We look for the strain along [0001] under uniaxial stress that brings the minimum direct gap of GaInAsP (P3m1) to 0.56 eV, allowing a deviation of 0.01 eV. The runs are GLLB-SC calculations carried out in GPAW 26.7.0. All structures had been relaxed with PBE before the properties were calculated with a different method. Calculations are available only at -3, -2, -1 and 0 %, so the answer has to be chosen from among these settings.

The search opens with a run at −3 %, which gives 0.67 eV.

We started at one end of the available settings, and the value there is too high. Only the settings on the opposite side can help, so the next run uses −2 % and yields 0.65 eV.

We are closer but not yet there, so the next run goes further, to −1 %, and gives 0.61 eV.

The linear estimate from the last two runs is about +0.2 %, so the next run is at the nearest available setting, 0 %. It gives 0.55 eV.

The result agrees with 0.56 eV to within the tolerance, and no further runs are needed.